**Dependence of the density of YSc6InN8 (C2/m) on the biaxial strain in the (001) plane**

The question here is which biaxial strain in the (001) plane gives YSc6InN8 (C2/m) a density of 5.041 g/cm³, within 0.010 g/cm³. It is answered by a series of r2SCAN calculations in VASP 6.6.1. Calculations are available only at the settings 0, +1, +2 and +3 %.

The first run, at +1 %, gives 4.970 g/cm³. It is established that stretching a crystal usually lowers its density. Since the value so far is too low, the search moved to 0 %, where the calculation gave 5.042 g/cm³. That result is within the tolerance, and the search is complete after two runs. Exactly 5.041 g/cm³ would correspond, by interpolation between the runs, to about +0.01 %.